At which share of Hf replaced by Zr does the lattice parameter b of HfSnSe4 (single layer) reach 6.6525 Å, within 0.0030 Å? Calculations with PET-MAD-S 1.6 in UPET answer this. The search is limited to the settings 0, 25, 50, 75 and 100 %, since runs are possible there and nowhere else.

The first setting is 50 %, and it gives 6.6387 Å. The value lies below the target. Since the direction is not yet known, a second run follows at 0 %. It gives 6.6144 Å.

A linear estimate from the last two runs points to about 78 %. The closest setting on offer is 75 %. It gives 6.6545 Å. This is within the tolerance, and the search ends after three runs.